Using GPAW 26.7.0 with PBE, we search for the share of Ag replaced by Au at which the lattice parameter a of MgAg (CsCl type) equals 3.3090 Å within 0.0010 Å. Calculations can only be run at the following settings: 0, 25, 50, 75 and 100 %.

At 25 %, the first calculation gives 3.3230 Å. Since the value is too high and one run cannot indicate the direction, we try 50 % next. This gives 3.3159 Å.

From a straight line through the two most recent points, the target lies near 74 %. At 75 %, the nearest available setting, the result is 3.3089 Å. This result is close enough to the target, so no further runs are needed.